We have 11 point defects in crystals that contain gallium. We want one whose maximum gap near the Fermi level is 0.6 eV, give or take 0.1 eV. Candidates are calculated one by one with HSE06 in VASP. Earlier calculations give the distance to the site's neighbours of each candidate. They are listed below.

| candidate | crystal structure | defect | mean distance to neighbours (Å) |
|---|---|---|---|
| GaP | zinc blende | B-doped, cell of 54 atoms | 2.079 |
| Sc2GaIn2N5 | R3m | 20% C | 2.343 |
| GaCuTe2 | I-42d | Cd-doped, cell of 40 atoms | 2.814 |
| Ga2Te5 | I4/m | Pb-doped, cell of 56 atoms | 2.989 |
| Ga2In3P5 | I-4m2 | 10% Te | 2.778 |
| AgGaS2 | I-42d | 25% In | 2.460 |
| InGaZnO4 | R3m | Sb-doped, cell of 28 atoms | 2.274 |
| YGaO3 | P6_3cm | Pb-doped, cell of 30 atoms | 2.257 |
| Ga2CuAgTe2Se2 | C2 | 10% Zn | 2.548 |
| GaN | rock salt | 6.25% Co | 2.049 |
| GaInO3 | P6_3/mmc | 25% Al | 1.890 |

Earlier work on point defects in crystals that contain gallium helps here. In those crystals, the maximum gap near the Fermi level mostly falls as the distance to the site's neighbours rises. So we pick candidates accordingly.

Start with GaN with 6.25% Co. The calculated maximum gap near the Fermi level is 2.1 eV. A larger distance to the site's neighbours should bring the value down. So we try Ga2In3P5 with 10% Te, at 2.778 Å. The result is 1.3 eV. That is too high. So we pick a crystal with a larger distance to the site's neighbours: Pb-doped Ga2Te5, whose distance to the site's neighbours is 2.989 Å. It gives 0.6 eV. This crystal meets the target of 0.6 eV. The search is complete.